A crystal is sought among 9 crystals that contain zirconium whose band gap lies within 0.20 eV of 3.70 eV. The candidates are calculated in turn with PBE, run in GPAW 26.7.0. The crystal structures were relaxed beforehand with r2SCAN.

The mean atomic mass of each candidate is known beforehand. The values are:

| candidate | mean atomic mass (u) |
|---|---|
| Zr3HfSi4S4 (I4mm) | 58 |
| ZrTiSiGe (Pm) | 60 |
| ZrHfTa2Si4 (Pmm2) | 93 |
| ZrO2 (I4_1/amd) | 41 |
| NaLaZr2O6 (Imm2) | 44 |
| ZrHfGe2O6 (P4mm) | 51 |
| Zr2W3Si4 (C2/m) | 94 |
| Zr3HfSe8 (Amm2) | 90 |
| CsRbZrF6 (P-3m1) | 47 |

For crystals that contain zirconium, earlier results suggest that a higher mean atomic mass usually comes with a smaller band gap, so the choice follows that trend.

First, Zr2W3Si4 is calculated, with a band gap of 0.00 eV.

The value is too low. Moving to a lower mean atomic mass, we calculate ZrTiSiGe, whose mean atomic mass is 60 u, and obtain 0.00 eV.

The result is below the target. The next candidate should have a lower mean atomic mass, and ZrO2 (mean atomic mass 41 u) gives 3.70 eV.

With a result this close to 3.70 eV, this crystal is the one looked for, and the search is complete.